Goal: the biaxial strain in the (001) plane at which the density of Sn4Se3S5 (Cm) reaches 4.83 g/cm³, within 0.01 g/cm³. Calculations with PET-OMat-S in UPET 0.3.1 answer this. Only the settings -1.5, -1, -0.5 and 0 % are available for runs.

At 0 %, the first run gives 4.71 g/cm³. The value so far is too low. Since stretching a crystal usually lowers its density, the next run used -1 %, which gave 4.79 g/cm³. A straight line through the last two results meets the target at about -1.50 %, so we run at the nearest available setting, -1.5 %, and get 4.83 g/cm³. The target, 4.83 g/cm³, is met within tolerance. Search complete.